The aim was to find which of 12 crystals that contain silicon has a density of 7.0 g/cm³, within 0.2 g/cm³. Candidates were calculated one after another using MACE-MPA-0 in MACE 0.3.16.

The following table lists the mean atomic mass, which is known for every candidate.

```
candidate     structure  mean atomic mass (u)
CoPtRuSi6          I4mm                 58.18
V6GaSi             Pm-3                 50.43
Co2PtRu2Si10        R3m                 53.06
Si3CO8               C2                 18.69
BeCo2Si         Heusler                 38.74
PdPtRu2Si2        P-6m2                 93.30
BaPtSi3            I4mm                 83.33
Si10GeC              Cm                 30.46
Zr2TiSiO8          Cmmm                 32.20
Si3GeSn4O16        Immm                 36.99
Co2NiRuSi8         Pmmm                 41.86
Mg3Si2GeP3N3       P31m                 28.05
```

Among crystals that contain silicon, a higher mean atomic mass mostly goes with a higher density, according to earlier results. We use this to guide the search. The first calculation, for Mg3Si2GeP3N3, gave 2.9 g/cm³. The last result fell short of the target. We therefore moved to a higher mean atomic mass and calculated CoPtRuSi6 (58.18 u), obtaining 6.6 g/cm³. With the result below the target, we turned to BaPtSi3, whose mean atomic mass of 83.33 u is higher. It yielded 6.9 g/cm³. It is therefore the crystal that was looked for. The search required three runs.